Which of these 13 point defects in crystals that contain oxygen has a maximum gap near the Fermi level of 1.5 eV, within 0.1 eV? The maximum gap near the Fermi level is calculated for one candidate at a time with PBEsol in Quantum ESPRESSO 7.5.

Earlier calculations give the change in volume per atom for each candidate:

```json
[
  {"candidate": "BaZrO3", "crystal structure": "cubic perovskite", "defect": "K-doped, cell of 35 atoms", "change in volume (%)": -0.13},
  {"candidate": "InGaZnO4", "crystal structure": "R3m", "defect": "Pb-doped, cell of 28 atoms", "change in volume (%)": 4.79},
  {"candidate": "La2TiZnO6", "crystal structure": "R-3", "defect": "Ba-doped, cell of 30 atoms", "change in volume (%)": 0.70},
  {"candidate": "Sc2CdO4", "crystal structure": "R3m", "defect": "Zn-doped, cell of 28 atoms", "change in volume (%)": -2.65},
  {"candidate": "ScAlIn2O6", "crystal structure": "R3", "defect": "12.5% Ge", "change in volume (%)": -0.37},
  {"candidate": "TiMnO3", "crystal structure": "R3c", "defect": "Cr-doped, cell of 40 atoms", "change in volume (%)": -0.77},
  {"candidate": "Sc2SeSO", "crystal structure": "P6_3mc", "defect": "8.33% Ca", "change in volume (%)": 3.27},
  {"candidate": "MgZn5O6", "crystal structure": "P31m", "defect": "F-doped, cell of 36 atoms", "change in volume (%)": 1.77},
  {"candidate": "ZnO", "crystal structure": "wurtzite", "defect": "F-doped, cell of 36 atoms", "change in volume (%)": 1.74},
  {"candidate": "MnO", "crystal structure": "R-3m", "defect": "Cl-doped, cell of 28 atoms", "change in volume (%)": 3.34},
  {"candidate": "MgZn2CdO4", "crystal structure": "Pm", "defect": "12.5% In", "change in volume (%)": 2.37},
  {"candidate": "GeSn3O8", "crystal structure": "Pmmm", "defect": "Sb-doped, cell of 24 atoms", "change in volume (%)": 1.83},
  {"candidate": "NbInO4", "crystal structure": "P2/c", "defect": "Ti-doped, cell of 24 atoms", "change in volume (%)": -0.69}
]
```

For point defects in crystals that contain oxygen, the change in volume per atom and the maximum gap near the Fermi level have mostly moved in opposite directions in earlier results. So we pick candidates with that in mind. First up is Sc2SeSO with 8.33% Ca, with a maximum gap near the Fermi level of 0.4 eV. The value falls short, so we pick F-doped ZnO, with a smaller change in volume per atom of 1.74 %. Its result is 0.6 eV. Since the result is too low, we turn to K-doped BaZrO3, which has a smaller change in volume per atom (-0.13 %). It gives 3.3 eV. The linear estimate is a change in volume per atom of about 1.12 %. Ba-doped La2TiZnO6, whose change in volume per atom is 0.70 %, comes nearest and gives 3.1 eV. After four runs, nothing fits. Judging from the results and the search rule, the change in volume per atom we need should lie between 0.70 % and 1.74 %, and no candidate left to try has a value there. Nearest was F-doped ZnO, with 0.6 eV.